## Finding the pressure that gives Si3C (R3m) a target Fermi velocity

Here I determine, with PBE calculations in CP2K, the pressure at which Si3C (R3m) has a Fermi velocity of 8.89 ×10⁵ m/s within 0.10 ×10⁵ m/s. My calculations cover 0, 5, 10 and 15 GPa and nothing else.

I start at 0 GPa, which gives 6.47 ×10⁵ m/s.

The first run uses the setting at one end of the range and gives a value that is too low. Only settings on one side remain, so 5 GPa comes next. It gives 8.07 ×10⁵ m/s.

I move further in the same direction to 10 GPa, since the last step was not enough. This gives 8.87 ×10⁵ m/s.

This is within the tolerance, so I stopped after three runs.